For ThTc2Si2 (I4/mmm), the biaxial strain in the (001) plane is sought at which the strain normal to the plane equals -1.085 % to within 0.200 %. The strain normal to the plane is calculated with r2SCAN using the unnamed plane-wave code. It should be recorded that runs were possible at -1.6, -0.8, +0.8 and +1.6 % and at no other settings.

The first run, at +1.6 %, gave -2.039 %. The present result is too low, and because a crystal that is stretched in a plane usually gets thinner across it, the appropriate side of the range is clear. The next run, at -0.8 %, returned 1.279 %.

The last two results, joined by a straight line, indicate roughly +0.91 %. At +0.8 %, the closest setting, the result was -1.074 %. The result agrees with the target of -1.085 % within the tolerance, so no further runs are needed. The search took three runs.